**Screening crystals that contain barium for a target Debye temperature**

We search 10 crystals that contain barium for one with a Debye temperature of 559.84 K to within 20.00 K, computing each candidate in turn with PET-OMAD-S+D3(BJ) in UPET 0.3.1.

The table lists each candidate with its known mean atomic mass.

| candidate | mean atomic mass (u) |
|---|---|
| Ba2TiSnO6 (Fm-3m) | 53.7 |
| BaNa2S2 (P-3m1) | 49.5 |
| BaSrZnMoO6 (F-43m) | 48.2 |
| BaAg2S2 (P-3m1) | 83.4 |
| BaTiO3 (cubic perovskite) | 46.6 |
| BaSeS (Cc) | 82.8 |
| K2BaS2 (P-3m1) | 55.9 |
| BaHfS3 (P4mm) | 82.4 |
| BaCl2 (fluorite) | 69.4 |
| BaSnO3 (cubic perovskite) | 60.8 |

Among crystals that contain barium, previous calculations indicate that those with a higher mean atomic mass tend to have a lower Debye temperature. The search uses this trend.

The search begins with BaHfS3. Its calculated Debye temperature is 331.52 K. To raise the result, the search moves to a lower mean atomic mass with BaSnO3 (60.8 u), which gives 510.35 K. Drawing a straight line through the last two results suggests a mean atomic mass near 54.8 u. The nearest remaining candidate is Ba2TiSnO6 (53.7 u), giving 548.27 K. This is the crystal sought, and the search ends after three runs.